Screening crystals that contain germanium for a given band gap

We now ask which of 15 crystals that contain germanium has a band gap of 2.6 eV, within 0.2 eV. The band gap is calculated with TASK in GPAW 26.7.0, one candidate at a time. The crystal structures were not relaxed with the same method. That step had already been done with PBEsol. For every candidate the mean atomic mass is known in advance, as listed below.

```
candidate        structure  mean atomic mass (u)
Si3Ge                P-6m2                 39.22
GeSe2               P3_121                 76.86
TiPdGe        half-Heusler                 75.64
SiGeO4              I4_1md                 27.45
ZrHfSiGeO8              Pm                 41.54
ZrGeO4                Cmmm                 37.98
GeO2                P3_221                 34.88
SiGeSn2O8             Pmmm                 38.84
Ge4Te2SeS               Pm                 82.09
Ge2Bi2Te3Se2            Cm                122.66
ZnGeN2                 R3m                 41.51
Hf2SiGeO8              I-4                 48.81
Si4GeSn               Imm2                 50.61
ZrSiGeSnO8              Pm                 36.55
SiGe           zinc blende                 50.36
```

Among crystals that contain germanium, a higher mean atomic mass has mostly gone together with a smaller band gap in earlier results. This helps us decide which candidate to try next. We begin with Si3Ge, which gives 0.8 eV. Since the value is too low, the next candidate should have a lower mean atomic mass. We take SiGeO4, with 27.45 u, which gives 4.7 eV. The last two results give a linear estimate. The target should lie at a mean atomic mass of about 33.79 u. Among those left, GeO2 is closest at 34.88 u. It yields 5.3 eV. With GeO2, the value moved away from the target rather than towards it. The mean atomic mass alone does not settle the question, so the search continues. We are above the target, and a crystal with a higher mean atomic mass comes next: SiGeSn2O8, at 38.84 u. Its result is 2.6 eV. The result lies within the tolerance, which makes this the crystal sought. No further candidates need to be checked.